In this exercise we ask at which biaxial strain in its plane the ionisation energy of CrFeBr6 (single layer) reaches 6.350 eV, within 0.005 eV. We answer the question with PBEsol calculations in VASP 6.6.1. For this task, the runs have been set up at -1.6, -0.8, 0, +0.8 and +1.6 % and at no other settings.

As a starting point we take 0 %, and the result is 6.304 eV. That is below the target, but one point is not enough to know in which direction to move. A second run at -1.6 % gives 6.226 eV. Fitting a straight line through the last two runs, we expect the target at about +0.94 %, so the next run is at +0.8 %, the nearest possible setting. It gives 6.340 eV. The direction was right, the distance too small. Going on to +1.6 %, we get 6.364 eV. At this point the search stops without success: the settings +0.8 % and +1.6 % are adjacent, their results bracket the target of 6.350 eV, and both lie outside the tolerance. The nearest result belongs to +0.8 % and is 6.340 eV. A straight line through the two points crosses the target near +1.13 %.

The following table gathers the runs just described, keeping the order in which they were done.

```
strain (%),ionisation energy (eV)
0,6.304
-1.6,6.226
0.8,6.340
1.6,6.364
```